The task: find one of 11 crystals of space group P-4m2 whose maximum zone-centre phonon frequency without LO shift is 254.6 cm⁻¹, within 20.0 cm⁻¹. We calculate candidates one by one with r2SCAN in VASP. The table gives the known mean atomic mass of each candidate.

| candidate | mean atomic mass (u) |
|---|---|
| InAlSb2 | 96.33 |
| Ge3Pb | 106.27 |
| CsKCdSe2 | 88.47 |
| B2PN | 16.65 |
| ZrHfO4 | 55.62 |
| AlInAs2 | 72.91 |
| ScIn5N6 | 58.59 |
| GaBP2 | 35.62 |
| LuNbO4 | 55.31 |
| SiGe7 | 67.06 |
| Hg4TeS3 | 128.27 |

Earlier results for crystals of space group P-4m2 show that those with a higher mean atomic mass mostly have a lower maximum zone-centre phonon frequency without LO shift. We use this to guide the choice. We start with ZrHfO4. The result is 665.9 cm⁻¹. We need a lower value, so we move to a higher mean atomic mass. Ge3Pb has 106.27 u and gives 243.9 cm⁻¹. So this crystal is the one we want. The search ends.